# Adjusting biaxial strain in the (0001) plane in In2Se3 (R-3c) until the strain normal to the plane matches the target

I am searching for the biaxial strain in the (0001) plane that brings the strain normal to the plane of In2Se3 (R-3c) to −1.46 %, within 0.10 %. Each run is a PBE calculation in Quantum ESPRESSO. Runs are possible at -1.6, -0.8, +0.8 and +1.6 % and at no other setting.

I started at +0.8 % and got −0.73 %.

Result is too high. From physics, a crystal that is stretched in a plane usually gets thinner across it. Next I ran +1.6 %, and it gave −1.44 %.

That matches −1.46 % within tolerance. Done.